Here we search for the biaxial strain in the (0001) plane that gives Si6SnPb (R3m) a mean nearest-neighbour distance of 2.4470 Å, within 0.0020 Å. Each run is a calculation with optB88-vdW in CP2K. The available settings are -1.5, -1, -0.5 and 0 %, and runs can only be done at these values.

The calculation at 0 % comes first and gives 2.4678 Å. So far the value is too high. Here some physics helps: stretching a crystal usually moves its atoms apart. Following that, we try -1 % and get 2.4508 Å. Since the last step helped but fell short, the next run goes further, to -1.5 %. It gives 2.4423 Å. Neither -1.5 % nor -1 % gets within the tolerance, even though the target of 2.4470 Å lies between their results and no setting lies between them. We take -1 % as the closest, with 2.4508 Å. For a rough idea, a straight line between the two results meets the target at about -1.22 %.

To sum up, this table shows each run we made, in the same order as in the text.

```
strain (%)  mean nearest-neighbour distance (Å)
0                                        2.4678
-1                                       2.4508
-1.5                                     2.4423
```